Calculations with MACE-MPA-0+D3(BJ) in MACE were used to find at which share of P replaced by As the lattice parameter b of GaIn3P4 (Amm2) came to 8.44 Å, within 0.01 Å. The available settings were limited to 0, 25, 50, 75 and 100 %, and no runs were made at other values.

Starting at 50 %, the calculation returned 8.34 Å.
The result fell short of the target, but one run alone did not indicate the direction. A second run at 75 % gave 8.44 Å.
The result lay within the tolerance around the target of 8.44 Å, so no further run was made.